Screening crystals of two elements for a target volume per atom

In this section, 13 crystals of two elements were searched for one with a volume per atom of 29.165 Å³ to within 0.600 Å³. The runs were made one after another with MACE-MPA-0 in MACE 0.3.16. The mean atomic mass of each candidate was already known and is listed in the following table.

| candidate | mean atomic mass (u) |
|---|---|
| HfGe (rock salt) | 126 |
| Rh2Bi (antifluorite) | 138 |
| PdS2 (Pa-3) | 57 |
| ScPd3 (Cu3Au type) | 91 |
| DyBi (CsCl type) | 186 |
| BiP (WC type) | 120 |
| HfC2 (P6/mmm) | 68 |
| CoAg (Cmmm) | 83 |
| AgAu3 (Cu3Au type) | 175 |
| LaZn (CsCl type) | 102 |
| MnAu (CsCl type) | 126 |
| MgO2 (R-3m) | 19 |
| ScNb (P-6m2) | 69 |

Previous results had indicated that, among crystals of two elements, a higher mean atomic mass usually meant a larger volume per atom, and candidates were chosen with this in view.

The first candidate was MnAu, whose volume per atom came out at 16.644 Å³. This was too low, so a crystal with a higher mean atomic mass was taken next: DyBi, whose mean atomic mass was 186 u. It gave 29.512 Å³. This crystal was therefore the one sought, and the search ended after two runs.